## A search over biaxial strain in the (0001) plane for a target density of Li2NbBiO6 (R-3)

This section searches for the biaxial strain in the (0001) plane that brings the density of Li2NbBiO6 (R-3) to 6.04 g/cm³, within 0.01 g/cm³. All runs use PBEsol in VASP 6.6.1. Our runs are limited to the settings 0, +0.8, +1.6 and +2.4 %.

We begin with a run at 0 %, which gives 6.09 g/cm³. The current value is too high, and stretching a crystal usually lowers its density. The next setting is therefore +0.8 %. It returns 6.04 g/cm³. Since the value is within the tolerance, the search ends.